### Selecting among crystals of space group P4/nmm by elastic constant C44

The aim is to identify one of 15 crystals of space group P4/nmm with an elastic constant C44 of 31 GPa, accurate to 3 GPa, and PBEsol calculations in the unnamed code are carried out candidate by candidate. As a starting point, the mean nearest-neighbour distance of every candidate is available from earlier calculations, and these values are given in the following table.

```
candidate	mean nearest-neighbour distance (Å)
ThSb2	3.1538
ZrHfN2	2.2414
MnZnGe	2.4912
ThAs2	2.9304
WSiAs	2.5546
ZrAg	2.8779
TiCuW	2.6183
TiVGe	2.5540
TiCuMo	2.6090
ThBi2	3.2403
YTiSn	2.9413
NaMgP	2.6906
LaPdSb2	2.9587
BaZnPdSb2	2.8841
YTiGa	2.8163
```

Since earlier results for crystals of space group P4/nmm show that those with a larger mean nearest-neighbour distance mostly have a lower elastic constant C44, the mean nearest-neighbour distance of each candidate offered a guide to where its elastic constant C44 would lie.

Calculated first, YTiGa has an elastic constant C44 of 41 GPa.

As the result exceeds the target, the search turns to a crystal with a larger mean nearest-neighbour distance, namely BaZnPdSb2 (2.8841 Å), and obtains 37 GPa.

Joining the last two results by a straight line suggests a mean nearest-neighbour distance near 2.9858 Å. The nearest remaining candidate is LaPdSb2, with 2.9587 Å, for which the result is 32 GPa.

This value matches the target of 31 GPa within the tolerance, so this crystal is the one sought.